## Which biaxial strain in the (0001) plane puts the mean nearest-neighbour distance of Ga2SbP (R3m) where I want it

Goal: a mean nearest-neighbour distance of 2.3957 Å for Ga2SbP (R3m), within 0.0010 Å, by tuning the biaxial strain in the (0001) plane. Calculations: LDA in CP2K 2026.2. I can only run the calculations at -3, -2, -1 and 0 %.

Run 1 at -3 %: 2.3872 Å. So far the result is too low. I know that stretching a crystal usually moves its atoms apart, so the next setting to try was -1 %. It gave 2.4049 Å. The linear estimate from the last two runs is about -2.0 %. I used -2 %, the closest setting, and got 2.3959 Å. That matches 2.3957 Å within tolerance. Done.